Target: a minimum direct gap of 2.407 eV, within 0.090 eV. Candidates: 14 crystals of space group Cm. Method: PBE in CP2K, one candidate per run. Before these calculations, all structures had been relaxed with PBEsol.

Each candidate's mean atomic mass is known in advance and listed below.

```
candidate   mean atomic mass (u)
GaIn2P3                     65.4
TiSn3Se2S6                  62.9
HfTi2Pb3O9                  69.3
ZrSn3Se2S6                  66.5
HfSn3Se2S6                  73.7
Sc5AlN6                     28.0
YSc3B2N6                    27.5
Zn5CdSe3S3                  64.4
InAlSb2                     96.3
Al2In2As3P                  67.4
LaY3O6                      50.2
Ga3AlAs4                    67.0
In7As3P4                    82.3
Sc3AlInN5                   34.7
```

For crystals of space group Cm, earlier results show mean atomic mass and minimum direct gap mostly moving in opposite directions. A higher mean atomic mass therefore points to a smaller minimum direct gap.

First calculated is HfSn3Se2S6: 0.399 eV. Below the target. Next is Sc3AlInN5, whose mean atomic mass is lower at 34.7 u, giving 1.471 eV. The value falls short of the target, which points to a lower mean atomic mass. YSc3B2N6, with 27.5 u, gives 2.318 eV. With this result, the crystal sought is found after three runs.